Dependence of the volume per atom of WMoN2 (Pmm2) on biaxial strain in the (010) plane

Target: volume per atom of WMoN2 (Pmm2) equal to 10.72 Å³ (tolerance 0.03 Å³). Varied: biaxial strain in the (010) plane. Method: PBE, VASP. The data set contains runs at 0, +1.5, +3 and +4.5 % and at no other settings.

A first calculation at 0 % gives 10.30 Å³.

+1.5 % is chosen next. The value so far is too low, and stretching a crystal usually gives it more volume. The run with +1.5 % gives 10.51 Å³.

From the last two points, a straight line predicts the target at about +3.0 %. Running at +3 %, the nearest available value, gives 10.72 Å³.

This is within the tolerance, and the search ends.